# Selection of crystals of space group P4mm by effective hole mass

Question: which of 9 crystals of space group P4mm has an effective hole mass of 0.524 mₑ, within 0.009 mₑ? Method: mBJ in VASP, one candidate per run. All calculations start from structures that had been relaxed with PBEsol.

The band gaps of the candidates come from earlier calculations. They are as follows.

```json
[
  {"candidate": "K2Ag2TeSe", "band gap (eV)": 1.96},
  {"candidate": "Mg2ZnCdS4", "band gap (eV)": 2.03},
  {"candidate": "Mg2ZnCdSe4", "band gap (eV)": 1.18},
  {"candidate": "TiGeO3", "band gap (eV)": 2.11},
  {"candidate": "Na2Zn2SeC", "band gap (eV)": 1.63},
  {"candidate": "TiPbTeO2", "band gap (eV)": 0.52},
  {"candidate": "NaLiBi2Se4", "band gap (eV)": 0.52},
  {"candidate": "NaTi2BiO6", "band gap (eV)": 3.16},
  {"candidate": "TiPbSeO2", "band gap (eV)": 1.16}
]
```

For crystals of space group P4mm, the band gap and the effective hole mass mostly rise together. Earlier results show this. The choice of the next candidate follows it. The search starts with TiPbSeO2. The result is 0.568 mₑ. This is too high. A crystal with a smaller band gap is next: TiPbTeO2, with 0.52 eV. It gives 0.526 mₑ. This crystal is the match. The search took two runs.